At what biaxial strain in the (010) plane does the strain normal to the plane of Al8Cu3Ir (C222) reach 3.15 %, to within 0.30 %? This question is addressed here by calculations with PET-OMAD-S in UPET. The set of settings at which calculations were possible is limited to -3, -1.5, +1.5 and +3 %.

The first calculation, at +3 %, gives −3.24 %. At this stage the result is too low. It is known that a crystal that is stretched in a plane usually gets thinner across it, and the search therefore moves to −1.5 %. This setting gives 1.56 %.

Drawing a straight line through the two most recent results suggests about −3.0 %. The run is therefore made at −3 %, the nearest available setting, and yields 3.02 %. This value meets the target of 3.15 % within the tolerance, so no further runs are required.